To answer at which biaxial strain in the (110) plane the maximum zone-centre phonon frequency without LO shift of BaTiO3 (P4mm) reaches 615 cm⁻¹ within 2 cm⁻¹, runs with PBE in VASP are carried out. Within this work, runs are possible at 0, +1, +2 and +3 % and at no other settings.

The first run, at +2 %, gives 602 cm⁻¹. The value is too low. Which way to move is not yet known from one run, so 0 % is tried next and gives 572 cm⁻¹. The last two runs, joined by a straight line, place the target at about +2.9 %. At +3 %, the nearest setting to that, the result is 616 cm⁻¹. This is within the tolerance, so the search ends here.